Out of 8 films that contain germanium, one with a band gap of 1.871 eV is sought, within 0.080 eV. Each candidate is calculated in turn with r2SCAN in VASP.

The mean nearest-neighbour distance of each candidate is known from earlier calculations:

```
candidate       crystal structure    film  mean nearest-neighbour distance (Å)
GeSnO4(001)                I4_1/a  10.7 Å                                 1.86
SiGeO4(001)                  P2/c   7.0 Å                                 1.70
HfGeO4(010)                  Cmmm   9.9 Å                                 1.93
ZrGeO4(100)                  Cmmm   9.8 Å                                 1.91
WMoSi3Ge(010)                Amm2   6.8 Å                                 2.54
TiNiSiGe(100)              Pmn2_1   5.8 Å                                 2.42
Pt2SiGe(100)                 Pmma   4.9 Å                                 2.44
TiNbSi3Ge(100)                 C2   6.3 Å                                 2.56
```

Among films that contain germanium, a larger mean nearest-neighbour distance mostly goes with a smaller band gap, according to earlier results. The search uses this as a guide.

The search starts with ZrGeO4(100), which gives 1.087 eV. The result is below the target. A crystal with a smaller mean nearest-neighbour distance is next, SiGeO4(001) at 1.70 Å, and it gives 3.560 eV. A linear estimate through the last two points gives a mean nearest-neighbour distance of about 1.84 Å. The nearest candidate still untried is GeSnO4(001), at 1.86 Å, and it gives 1.920 eV. With 1.920 eV, GeSnO4(001) meets the target. In total, three runs were made.